Finding the biaxial strain in the (001) plane that gives FeCoN2 (P-4m2) a set density

We sought the biaxial strain in the (001) plane at which the density of FeCoN2 (P-4m2) reached 6.44 g/cm³ to within 0.01 g/cm³, using PBEsol calculations in VASP. The available runs covered 0, +0.8, +1.6 and +2.4 % and no other settings.

At +2.4 %, the first result was 6.35 g/cm³. The value was too low. Since stretching a crystal usually lowers its density, the next run used +1.6 %, which gave 6.38 g/cm³. A straight line through the last two runs reached the target at about 0.00 %. The nearest available setting was 0 %, which gave 6.44 g/cm³. The value was within the tolerance, which ended the search.